At which biaxial strain in the (0001) plane does the mean nearest-neighbour distance of Mg2TiGeO6 (R3) reach 1.9102 Å, within 0.0010 Å? Calculations with MACE-MPA-0 in MACE 0.3.16 answer this. Sampling is restricted to -1.6, -0.8, 0, +0.8 and +1.6 %, with nothing in between.

The search begins at +0.8 %, with a result of 1.9253 Å. It is known that stretching a crystal usually moves its atoms apart. With the current value too high, that points to 0 %, and the run there gives 1.9177 Å. Drawing a straight line through the last two points puts the target near -0.79 %, so -0.8 % comes next and gives 1.9104 Å. This falls within the tolerance, so the search for 1.9102 Å ends with three runs.